The aim is to find, among 11 crystals of space group I-4m2, one with an effective electron mass of 0.977 mₑ, to within 0.060 mₑ. The effective electron mass is calculated with LDA in VASP 6.6.1, one candidate at a time. The band gap of each candidate, from earlier calculations, is listed below.

| candidate | band gap (eV) |
|---|---|
| Al2InSb2As | 0.4 |
| Cd4PbSeS4 | 1.0 |
| SnSiO4 | 2.1 |
| Cd4SnSeS4 | 0.5 |
| Th2SiGeO8 | 4.4 |
| ScNbSiGeO8 | 3.2 |
| AlIn6P7 | 0.9 |
| NbAlSiGeO8 | 3.4 |
| LuScNb2O8 | 3.5 |
| BaTiV2O8 | 1.4 |
| HfGe2SnO8 | 2.5 |

In crystals of space group I-4m2, as earlier results show, a larger effective electron mass mostly accompanies a larger band gap. The search uses this as a guide.

First comes Cd4PbSeS4. Its effective electron mass is 0.187 mₑ.

Too low, so the search moves to a larger band gap and takes HfGe2SnO8, with 2.5 eV. The result is 0.301 mₑ.

That is too low. The next candidate has a larger band gap: LuScNb2O8 (3.5 eV), which gives 0.994 mₑ.

The search ends with this crystal, which meets the target after three runs.